Among 8 crystals that contain nickel, I looked for one with a bulk modulus of 151.9 GPa (within 2.0 GPa), calculating candidates one by one with PBEsol in SIESTA 5.4.2.

Earlier calculations provide the volume per atom for every candidate, as shown in the following table.

```
candidate     structure  volume per atom (Å³)
NiO           rock salt                  8.74
HfNi2       cubic Laves                 13.16
Al4Ni3Pt             R3                 12.74
YNi3         Cu3Au type                 13.60
NiPdSi2          Pmn2_1                 13.24
NiPdBi2           P-3m1                 20.86
Cd3Ni4Ge3          P2/m                 15.15
Ti2NiPtGe2        P-4m2                 16.03
```

Earlier results for crystals that contain nickel show that those with a larger volume per atom mostly have a lower bulk modulus, and this is used to guide the choice of candidates. Starting with Al4Ni3Pt, the result is 175.7 GPa. That is too high, so the next candidate should have a larger volume per atom: Cd3Ni4Ge3, at 15.15 Å³. It gave 135.7 GPa. A linear estimate from the last two points places the target near a volume per atom of 14.17 Å³. The closest remaining candidate is YNi3, at 13.60 Å³, which yielded 155.4 GPa. I have to report that the search did not turn up the crystal. From the data collected so far, and following the selection rule, its volume per atom ought to lie between 13.60 Å³ and 15.15 Å³. No candidate that has not yet been tried sits in that window. For reference, the closest result was 155.4 GPa for YNi3.